Question: at which biaxial strain in the (001) plane does the volume per atom of Au3Pd3Sn2 (Pmm2) reach 17.76 Å³, within 0.01 Å³? Answered by calculations with PET-OMat-S in UPET. The admissible settings are -2.4, -1.6, -0.8 and 0 %, and no others.

The first run is at −0.8 % and gives 17.81 Å³. Result so far: too high. Known relation: stretching a crystal usually gives it more volume. Next setting accordingly: −2.4 %. Value: 17.72 Å³.

By a straight line through the last two points, the target lies at about −1.69 %. Next run at −1.6 %, the nearest possible setting, gives 17.76 Å³. That meets the target of 17.76 Å³ within the tolerance, so no further run is needed.